### Searching point defects in crystals that contain gallium for a given maximum gap near the Fermi level

Which of these 9 point defects in crystals that contain gallium has a maximum gap near the Fermi level of 0.31 eV, within 0.07 eV? We calculate the maximum gap near the Fermi level one candidate at a time with PBEsol in VASP 6.6.1.

Earlier calculations give the distance to the site's neighbours of each candidate. The table below lists them.

```
candidate,crystal structure,defect,mean distance to neighbours (Å)
AlGaIn2P4,P-4m2,12.5% Sn,2.57
Ga2InP3,Cm,12.5% Zn,2.35
Ga2CdGeN4,I-4,"In-doped, +1.5% biaxial strain in the (001) plane, cell of 32 atoms",2.16
GaIn3P4,Pmm2,"Pb-doped, +1.5% biaxial strain in the (001) plane, cell of 32 atoms",2.70
GaInO3,R32,"N-doped, cell of 40 atoms",1.98
ZnGaPS,R3m,"N-doped, cell of 28 atoms",1.96
AlGa2N3,P3m1,16.7% Zn,2.02
Ga2In2AsP3,Pm,25% Cd,2.52
Al5GaN6,P3m1,20% Si,1.85
```

We can use what is known for point defects in crystals that contain gallium. In earlier results, those with a larger distance to the site's neighbours mostly had a smaller maximum gap near the Fermi level, so that is how we pick.

1. We start with N-doped ZnGaPS: 1.55 eV.
2. That is too high, so the next pick has a larger distance to the site's neighbours: Ga2In2AsP3 with 25% Cd, at 2.52 Å. It gives 0.41 eV.
3. From the last two results, a straight line gives a distance to the site's neighbours of about 2.57 Å. Closest among the rest is AlGaIn2P4 with 12.5% Sn at 2.57 Å, which gives 1.06 eV.
4. AlGaIn2P4 with 12.5% Sn broke the pattern and moved away from the target. Distance to the site's neighbours is only a guide, and we continue the search. Since that is too high, we choose Pb-doped GaIn3P4, with a larger distance to the site's neighbours of 2.70 Å, and obtain 0.32 eV.

The search stops with this crystal, since it is the one we were looking for.